The task is to find, among 12 sheets that contain sulfur, a crystal whose minimum direct gap is 1.789 eV within 0.030 eV. Each candidate is calculated in turn with r2SCAN+D3(BJ), using VASP.

We begin with the mean nearest-neighbour distance of each candidate, known from previous calculations and set out below.

| candidate | form | mean nearest-neighbour distance (Å) |
|---|---|---|
| Mo2TeS3 | single layer | 2.448 |
| CdSnS2 | single layer | 2.540 |
| GeSn2S6 | single layer | 2.457 |
| In4TeSe2S | 2 layers | 2.629 |
| Hf2SnS6 | 2 layers | 2.521 |
| MoSeS | 5 layers | 2.446 |
| ZrSnS4 | single layer | 2.556 |
| ZnPS3 | 2 layers | 2.127 |
| Ga2SeS | 4 layers | 2.392 |
| GaInSeS | parallel, Se over a hollow | 2.491 |
| Sb4Te4SeS | single layer | 2.869 |
| In3Se2S | 2 layers | 2.594 |

For sheets that contain sulfur, earlier results indicate that the minimum direct gap is mostly smaller where the mean nearest-neighbour distance is larger. We let this steer the search.

1. For the first candidate, CdSnS2, we obtain a minimum direct gap of 1.073 eV.
2. Too low, so a smaller mean nearest-neighbour distance is wanted. We take MoSeS (2.446 Å), which yields 1.047 eV.
3. Against expectation, MoSeS moves us away from the target, so the mean nearest-neighbour distance alone cannot guide the choice. We go on. To bring the value up, we move to ZnPS3, whose mean nearest-neighbour distance of 2.127 Å is smaller. Its result is 2.951 eV.
4. A linear estimate from the last two results points to a mean nearest-neighbour distance of roughly 2.322 Å. Among those not yet tried, Ga2SeS lies nearest with 2.392 Å, and we obtain 1.790 eV.

That matches the target of 1.789 eV, so this crystal is the one sought.